The task is to find which of 12 point defects in crystals that contain nitrogen has a defect formation energy of 9.5 eV, within 0.3 eV. The defect formation energy is calculated for one candidate at a time, with PET-OMat-S+D3(BJ) in UPET.

The outward shift of the neighbours of each candidate is known from earlier calculations. The table lists these values.

```
candidate,crystal structure,defect,mean outward shift of neighbours (Å)
ZnAl6SiN8,Pm,"N vacancy (site 5 of 6), cell of 31 atoms",-0.031
TaNbAl2N4O2,P1,"N vacancy (site 4 of 4), cell of 29 atoms",-0.126
Zn3SiGe2N6,C2/m,"Zn vacancy (site 1 of 2), cell of 35 atoms",0.065
Y2Sc3N5,R-3m,"N vacancy (site 2 of 3), cell of 29 atoms",0.098
InN,wurtzite,"N vacancy, cell of 35 atoms",-0.070
YSc2InN4,I-4m2,"Sc vacancy (site 2 of 2), cell of 31 atoms",0.174
Al2InN3,Cm,"N vacancy (site 1 of 6), cell of 35 atoms",0.049
Si3N4,I-43d,"Si-on-N antisite, cell of 28 atoms",0.291
Sc2AlIn2N5,R3m,"In vacancy (site 2 of 2), cell of 39 atoms",0.090
Ga3AlN4,Cm,"Al vacancy (site 1 of 2), cell of 31 atoms",0.234
Sc3Ga2InN6,P3m1,"Sc-on-In antisite, cell of 48 atoms",-0.038
Al3BN4,Cmc2_1,"B vacancy, cell of 31 atoms",0.298
```

Among point defects in crystals that contain nitrogen, a larger outward shift of the neighbours mostly goes with a higher defect formation energy. The search uses this to pick candidates.

The first candidate is the N vacancy in ZnAl6SiN8. Its defect formation energy comes out as 5.2 eV. This is below the target. The next crystal is the N vacancy in Y2Sc3N5, whose outward shift of the neighbours of 0.098 Å is larger. It gives 3.6 eV. For the N vacancy in Y2Sc3N5, the value went the wrong way. The outward shift of the neighbours alone does not decide the outcome. The search continues. Since the value is too low, we try the Si-on-N antisite in Si3N4, which has a larger outward shift of the neighbours (0.291 Å). Result: 9.6 eV. The target of 9.5 eV is reached within the tolerance. This crystal is the answer, found after three runs.